**Searching crystals of three elements for a wanted density**

This entry records a search among 14 crystals of three elements for a density of 2.34 g/cm³, within 0.20 g/cm³. I run PBE+D3 in SIESTA for one candidate at a time.

I already have the mean atomic mass for all candidates, as follows.

| candidate | structure | mean atomic mass (u) |
|---|---|---|
| BaSrO4 | P4/mmm | 48.2 |
| Na3LiF4 | Pm-3m | 19.0 |
| LiAlO2 | P4/mmm | 16.5 |
| MgSnP2 | I-42d | 51.2 |
| ZnHg4Te5 | I-4m2 | 150.6 |
| Ga3InSb4 | Amm2 | 101.4 |
| SnSeS | P3m1 | 76.6 |
| AgBiO2 | R-3m | 87.2 |
| ZnSnO3 | Pnma | 46.4 |
| NaHO | Pbcm | 13.3 |
| LiH2N | P-42_1m | 5.7 |
| AlGa4P5 | I-4 | 46.1 |
| CsNaF2 | P4/mmm | 48.5 |
| Si2SnO6 | C2 | 30.1 |

Earlier results for crystals of three elements show that those with a higher mean atomic mass mostly have a higher density. I use this to guide the choice.

The first candidate is BaSrO4, and its density comes out as 5.09 g/cm³. Too high, so I move to a lower mean atomic mass and pick LiH2N (5.7 u). The result is 1.37 g/cm³. Going by a straight line through the last two results, the target lies near a mean atomic mass of 16.8 u. The closest remaining candidate is LiAlO2, at 16.5 u, which gives 3.62 g/cm³. Drawing a straight line through the two most recent results, the target corresponds to a mean atomic mass of roughly 10.4 u. Of the candidates left, NaHO (13.3 u) is nearest, and its result is 2.32 g/cm³. I stopped here, since this crystal fits the target of 2.34 g/cm³.